**Finding the share of Si replaced by Ge that gives Si (diamond) a chosen volume per atom**

The task here is to find the share of Si replaced by Ge that brings the volume per atom of Si (diamond) to 21.6 Å³, with a tolerance of 0.1 Å³. The answer comes from calculations with Tersoff using LAMMPS 22 Jul 2025. Calculations are available only at the following settings: 0, 25, 62.5 and 87.5 %.

A first run at 87.5 % yields 22.3 Å³.

Since the first run already sat at one end of the range of settings and its value was too high, the remaining candidates all lie on one side of it. Of these, 62.5 % comes next, and it gives 21.6 Å³. This lies close enough to the target, and we stop here.